Which of 9 crystals of space group P-3m1 has a formation energy of 0.33 eV/atom, within 0.07 eV/atom? We calculate the formation energy one candidate at a time with r2SCAN in VASP. Below, each candidate is given with its mean nearest-neighbour distance from prior calculations.

```
candidate   mean nearest-neighbour distance (Å)
GeSn2Te2Se                                 3.01
NiMo2                                      2.65
ZrTa5C6                                    2.24
Y3Sc2InN6                                  2.35
Ti2MoN3                                    2.12
Mg3Sb2                                     2.88
CoCuSn2                                    2.56
Ba3Sc2HfO9                                 2.25
HgPt2S3                                    2.44
```

Prior data on crystals of space group P-3m1 link a larger mean nearest-neighbour distance with a higher formation energy in most cases. This relation directs the search. For Ti2MoN3, the first candidate, the formation energy comes out as -1.40 eV/atom. This is too low, so a crystal with a larger mean nearest-neighbour distance follows: CoCuSn2, with 2.56 Å. It gives 0.06 eV/atom. Drawing a straight line through the last two results suggests a mean nearest-neighbour distance near 2.64 Å. The nearest remaining candidate is NiMo2 (2.65 Å), giving 0.32 eV/atom. The search concludes with this crystal, which matches the target.